In this example we search for a value of the strain along [1-100] under uniaxial stress. At that value, the volume per atom of Li8GeO6 (P6_3cm) should be 9.50 Å³, give or take 0.01 Å³. We use PET-OMat-S in UPET 0.3.1 for every run. Keep in mind that only a few settings are available. They are -1, -0.5, 0, +0.5 and +1 %.

We begin at 0 %. The first run gives 9.55 Å³. The current value is too high. Here the physics helps, since stretching a crystal usually gives it more volume. The next setting is therefore −0.5 %. It gives 9.53 Å³. A linear estimate from the last two runs points to about −1.25 %. We cannot use that exact value. The closest setting is −1 %, and it gives 9.50 Å³. The result is close enough to the target of 9.50 Å³. We can stop the search now.